Finding the strain along [111] under uniaxial stress at which C (diamond) has a given uniaxial stress

The task is to find the strain along [111] under uniaxial stress at which C (diamond) has a uniaxial stress of 26.663 GPa. A deviation of 3.000 GPa is allowed. Each run is a calculation with PBEsol+D3(BJ), done in GPAW 26.7.0. Calculations are available only at -2.4, -1.2, +1.2 and +2.4 %.

Start with +1.2 %. The calculation returns 14.308 GPa.

We have a value that is too low. It is known that more stretching needs more tensile stress. This points to +2.4 % as the next setting. That run gives 27.533 GPa. The result lies within the tolerance. We are done after two runs.